Which of the 15 crystals of space group Im-3 has a density of 6.52 g/cm³, give or take 0.20 g/cm³? I checked one candidate at a time with MACE-MPA-0 calculations in MACE 0.3.16. For guidance I had the mean atomic mass of all candidates already, as in this table.

```json
[
  {"candidate": "CaCu3Sn4O12", "mean atomic mass (u)": 45},
  {"candidate": "FeSb3", "mean atomic mass (u)": 105},
  {"candidate": "LaRu4P12", "mean atomic mass (u)": 54},
  {"candidate": "Hf4Zn3SnO12", "mean atomic mass (u)": 61},
  {"candidate": "PrOs4P12", "mean atomic mass (u)": 75},
  {"candidate": "V4Mn3PbO12", "mean atomic mass (u)": 38},
  {"candidate": "NiSb3", "mean atomic mass (u)": 106},
  {"candidate": "NbAl12", "mean atomic mass (u)": 32},
  {"candidate": "YOs4P12", "mean atomic mass (u)": 72},
  {"candidate": "CaCu3Ru4O12", "mean atomic mass (u)": 41},
  {"candidate": "MnAl12", "mean atomic mass (u)": 29},
  {"candidate": "Al12W", "mean atomic mass (u)": 39},
  {"candidate": "LaFe4Sb12", "mean atomic mass (u)": 107},
  {"candidate": "LaFe4As12", "mean atomic mass (u)": 74},
  {"candidate": "Al12Mo", "mean atomic mass (u)": 32}
]
```

To choose, I relied on what earlier results show for crystals of space group Im-3: where the mean atomic mass is higher, the density is mostly higher too.

1. I started with Al12W, which gave 3.93 g/cm³.
2. To bring the value up, I chose PrOs4P12, with a higher mean atomic mass of 75 u, and it gave 7.94 g/cm³.
3. Drawing a straight line through the last two points suggests a mean atomic mass of roughly 62 u. The closest remaining candidate is Hf4Zn3SnO12, at 61 u, which gave 8.33 g/cm³.
4. Against the rule of thumb, Hf4Zn3SnO12 took the result further from the target, which shows that the mean atomic mass isn't all that matters. Since the result was too high, I moved to a crystal with a lower mean atomic mass, CaCu3Sn4O12 (45 u), and got 6.37 g/cm³.

Since this is within the tolerance, this crystal is the answer, found after four runs.